For SnPbTeSe (P4/mmm), the aim is to locate the pressure at which the lattice parameter c equals 6.1078 Å within 0.0070 Å. The runs below were done with LDA in VASP. Calculations for this entry are available only at 0, 1, 2, 3 and 4 GPa.

Starting at 0 GPa, the calculation gives 6.1485 Å. The value so far is too high, and since pressure usually shortens the lattice parameters, the next setting to try is 1 GPa, which gives 6.1127 Å. The value is close enough to the target of 6.1078 Å, which ends the search after two runs.